A work function of 3.73 eV, within 0.04 eV, is the target for a search among 13 films that contain lead. Each candidate is calculated in turn with r2SCAN in the unnamed plane-wave code.

Earlier calculations give the mean nearest-neighbour distance of every candidate, as listed in the following table.

```
candidate           crystal structure                     film  mean nearest-neighbour distance (Å)
ThPb(11-20)                      R-3m                    3.5 Å                                 3.26
Hf2Ge3Pb(100)                       –   8 Å, Pb at the surface                                 2.74
MgPb(10-10)                      R-3m                    9.3 Å                                 2.99
SiSn2Pb(010)                   P2_1/m                    6.7 Å                                 2.70
Ti5Pb2Sb8(101)                      –  11 Å, Pb at the surface                                 2.79
AuPdSnPb(11-20)                     –   8 Å, Pb at the surface                                 2.73
PbBi(110)                      P4/mmm                   10.0 Å                                 3.35
Au2PbP2(110)                     Cmcm                   12.7 Å                                 2.40
NaPb3(111)                 Cu3Au type                   14.0 Å                                 3.37
SnPb2Se3(100)                    Immm                   10.7 Å                                 2.90
Si3Ge6SnPb2(10-10)               P31m                   12.4 Å                                 2.49
Th2Pb3Bi3(111)                      –  11 Å, Bi at the surface                                 3.32
Si3Sn2Pb3(11-20)                 P3m1                    6.6 Å                                 2.67
```

A trend is known from earlier results for films that contain lead: a larger mean nearest-neighbour distance mostly goes with a smaller work function. It is applied here to guide the choice.

The work function of Hf2Ge3Pb(100), taken first, comes out as 4.26 eV.

A larger mean nearest-neighbour distance is sought because the last value is too high. The candidate ThPb(11-20) (3.26 Å) is taken and gives 3.29 eV.

A straight-line estimate through the last two results gives a mean nearest-neighbour distance of about 3.02 Å. The nearest remaining candidate, MgPb(10-10) at 2.99 Å, yields 3.75 eV.

This result is close enough to 3.73 eV, and the crystal is taken as the one sought. In total, three runs were made.